Here's the question: at which strain along [1-100] under uniaxial stress does the band gap of Ga4TeSe3 (P3m1) reach 0.831 eV, to within 0.010 eV? We answer it with MS2 calculations in GPAW 26.7.0. These calculations start from structures relaxed earlier with another method, namely PBE+D3(BJ). Before guessing, remember that the setting can only be -2.25, -1.5, -0.75 and 0 %, because those are the runs we are able to do.

Starting with -0.75 %, the result is 0.794 eV. Since the value is below the target and one run doesn't show the direction, we add a second run at -1.5 %, which gives 0.673 eV. Wrong direction. The next run is on the other side, at 0 %, which gives 0.834 eV. That is within the tolerance, so we stop. Between the runs, an interpolation puts exactly 0.831 eV at about -0.056 %.

Below is every run from the steps above, kept in the order they happened.

| strain (%) | band gap (eV) |
|---|---|
| -0.75 | 0.794 |
| -1.5 | 0.673 |
| 0 | 0.834 |